Using MACE-MPA-0 in MACE, we look for the shear strain between [001] and [010] that brings the mean nearest-neighbour distance of CoNiPt2Si4 (Pm) to 2.3111 Å, within 0.0004 Å. The runs can only be made at the following settings: 0, +2.25, +4.5 and +6.75 %.

At +4.5 %, the first run gives a value of 2.3146 Å. The value is above the target. With only one run, the direction is not yet known, so we try +6.75 % next, which gives 2.3114 Å. That is close enough to 2.3111 Å, and no further runs are needed.